Which strain along [001] under uniaxial stress yields a mean nearest-neighbour distance of 2.186 Å (within 0.001 Å) for ZrNb5CN5 (P4mm)? We answer with MACE-MPA-0 calculations in MACE 0.3.16. The set of possible settings consists of -1.6, -0.8, 0, +0.8 and +1.6 % and nothing in between.

A first run at 0 % returns 2.196 Å. We know that stretching a crystal usually moves its atoms apart. With the current value too high, this points to -0.8 %, which yields 2.191 Å. The last two runs, joined by a straight line, reach the target near -1.60 %. The run at -1.6 %, the nearest setting, returns 2.186 Å. We accept this result, since it falls within the tolerance around the target 2.186 Å. The search ends after three runs.

The following table collects the runs in the sequence in which they are carried out.

```
strain (%)  mean nearest-neighbour distance (Å)
0                                         2.196
-0.8                                      2.191
-1.6                                      2.186
```